# Minimum direct gap of SiGe (wurtzite) as a function of thickness of a hydrogen-capped film with (11-20) faces

For SiGe (wurtzite), the thickness of a hydrogen-capped film with (11-20) faces is varied until the minimum direct gap is within 0.07 eV of 3.60 eV. All runs use r2SCAN in VASP. The data set contains runs at 3.9, 5.9, 7.8 and 9.8 Å and at no other settings.

Starting value: 2.45 eV at 7.8 Å.
The result is too low. A second point at 3.9 Å is needed to establish the direction. It gives 3.59 eV.
That lies within the tolerance, so no further runs are made.